Which of 15 crystals of space group I-42m has an effective hole mass of 0.60 mₑ, within 0.06 mₑ, is determined by calculating the effective hole mass for one candidate at a time with PBE in VASP 6.6.1. Values of band gap from earlier calculations are available for all candidates. They are given below.

```
candidate,band gap (eV)
LaScAl2O6,3.058
Si7Sn,0.469
AlGaIn2N4,0.654
MgGa2Se4,1.094
SrSn2PbO6,1.364
Zr2TiSnO8,2.107
LiZn2InSe4,1.360
InTl2SbS4,0.919
BaSn2PbO6,1.199
Mg4TeSe2S,2.384
ZrAl2PbO6,2.081
Zr2HfTiO8,3.377
KLaZr2O6,3.647
SrCaHf2O6,4.210
ZrHf2TiO8,3.323
```

For crystals of space group I-42m, earlier results indicate that the effective hole mass is mostly larger where the band gap is larger. Candidates are chosen accordingly.

For ZrHf2TiO8, the first candidate, an effective hole mass of 1.66 mₑ is obtained.

With the result too high, BaSn2PbO6 is calculated next, as its band gap of 1.199 eV is smaller. The value obtained is 1.79 mₑ.

A step away from the target is seen for BaSn2PbO6, against the rule of thumb. The band gap is thus not all that matters. The search is resumed. As the last value lies above the target, Si7Sn, with a smaller band gap of 0.469 eV, follows. It yields 0.20 mₑ.

A linear estimate from the last two results places the target at a band gap near 0.653 eV. The closest remaining candidate is AlGaIn2N4, at 0.654 eV, which yields 0.23 mₑ.

A larger band gap is sought because the last value is too low. The candidate MgGa2Se4 (1.094 eV) is taken and gives 0.70 mₑ.

From a straight line through the two most recent points, a band gap of about 1.000 eV is expected to meet the target. Among those left, InTl2SbS4 (0.919 eV) is nearest, and its result is 0.60 mₑ.

This crystal is therefore the one sought, and the search ends after six runs.